Finding the pressure that gives KNa2CuO2 (I4mm) the wanted volume per atom

For KNa2CuO2 (I4mm) I looked for the pressure that gives a volume per atom of 14.30 Å³, accepting a deviation of up to 0.10 Å³. The calculations were done with LDA in CP2K. The settings open to me are 0, 4, 8 and 12 GPa. Nothing in between can be run.

Starting point: 0 GPa, with a result of 15.81 Å³. It is known that pressure lowers the volume per atom. The value I have is too high, so I stepped to 4 GPa on the appropriate side and obtained 14.24 Å³. That is within tolerance, so I stopped there.